The aim is to find which of 12 crystals that contain titanium has a density of states near the Fermi level of 0.655 states/eV per atom, within 0.020 states/eV per atom. The density of states near the Fermi level is calculated for one candidate at a time with r2SCAN in VASP. Values of the volume per atom from earlier calculations are available for the candidates and are summarised below.

```
candidate,structure,volume per atom (Å³)
HfTiMo2N2,Pm,12.735
TiTaVC3,Imm2,10.136
TiSn,P6_3/mmc,26.954
TiW2N3,I4/mmm,10.307
TiNbAlC,P-3m1,14.220
TiCu6Mo,Pmm2,12.607
TiAl,R-3m,16.597
TiAl,P3m1,16.580
Ti2Ta3C5,I4/mmm,10.806
Ti3AlSi,Pm-3m,19.177
TiP,rock salt,15.470
MgTiInC,P-6m2,16.247
```

Among crystals that contain titanium, a larger volume per atom has mostly gone together with a higher density of states near the Fermi level in earlier results, and the choice was made accordingly. For the first candidate, TiAl (R-3m), the result is 1.029 states/eV per atom. Too high a value calls for a smaller volume per atom. The next candidate, TiTaVC3 with 10.136 Å³, gives 0.373 states/eV per atom. A straight line through the last two results puts the target at a volume per atom of about 12.913 Å³. Of the crystals left, HfTiMo2N2 comes nearest, at 12.735 Å³, and gives 0.425 states/eV per atom. The value is below the target, and TiAl (P3m1), with a larger volume per atom of 16.580 Å³, is tried next. It gives 0.811 states/eV per atom. From the last two results, a linear estimate gives roughly 15.026 Å³ for the volume per atom. The candidate left that comes nearest is TiP (15.470 Å³). It gives 0.642 states/eV per atom. This is the crystal being searched for, and the search ends after five runs.